Using MACE-MPA-0 in MACE 0.3.16, we vary the share of Ga replaced by Al for Ga3Sb3As4P2 (Cm) until its density comes to 5.23 g/cm³, within 0.03 g/cm³. Only the settings 0, 33.3, 66.7 and 100 % are available for runs.

Starting at 33.3 %, we get 5.01 g/cm³.

We are below the target and cannot yet tell which way to move, so we run at 66.7 %. The result is 4.79 g/cm³.

Since the last step went the wrong way, we try 0 % on the opposite side. It gives 5.23 g/cm³.

This meets the target of 5.23 g/cm³ within the tolerance, so no further runs are needed. In total the search took three runs.